We ask at which pressure the lattice parameter b of ZrGeO4 (Cmmm) reaches 6.651 Å, within 0.003 Å. We answer this with rigid-ion Morse calculations in LAMMPS 22 Jul 2025. Calculations are available only at 0, 1.5, 3, 4.5 and 6 GPa.

The first run, at 0 GPa, gives 6.677 Å.

The result to date is too high. The next step follows from the fact that pressure usually shortens the lattice parameters. Setting 1.5 GPa gives 6.663 Å.

The last two runs define a straight line. This line meets the target at about 2.8 GPa. We use 3 GPa, the nearest available setting, and obtain 6.650 Å.

The target, 6.651 Å, is thus met within the tolerance. In total the search took three runs.